The question is which of the 14 crystals of space group C2 reaches a band gap of 1.3 eV within 0.2 eV. Each candidate gets its own calculation with HSE06 in VASP. The structures were relaxed with r2SCAN before these calculations. The mean atomic mass of each candidate is already known:

\begin{tabular}{lr}
\hline
candidate & mean atomic mass (u) \\
\hline
LuScSi2O7 & 35.3 \\
Mg2Hg2GePb3As8 & 109.0 \\
Al3GaIn2Sb2As4 & 77.0 \\
AlGa3Cd2Se8 & 78.1 \\
Si5Ge7 & 54.1 \\
Y2Sc4AlIn3N10 & 43.5 \\
AlGaIn2BSb5 & 94.6 \\
Ge4PbO9 & 45.8 \\
Al2Ag2SeS3 & 55.6 \\
Ge3SnS8 & 49.4 \\
La3Y3Ta2O14 & 57.7 \\
W2Mo4Si3 & 92.9 \\
Tl3Cu5O4 & 82.9 \\
GeSn3S8 & 57.1 \\
\hline
\end{tabular}

The candidates are crystals of space group C2. In earlier results for such crystals, a higher mean atomic mass mostly went with a smaller band gap. This rule guides the search.

The search starts with Y2Sc4AlIn3N10. The result is 2.3 eV. This is above the target. A candidate with a higher mean atomic mass is needed, and Si5Ge7 (54.1 u) is chosen. It gives 1.3 eV. This crystal matches the target. The search ends after two runs.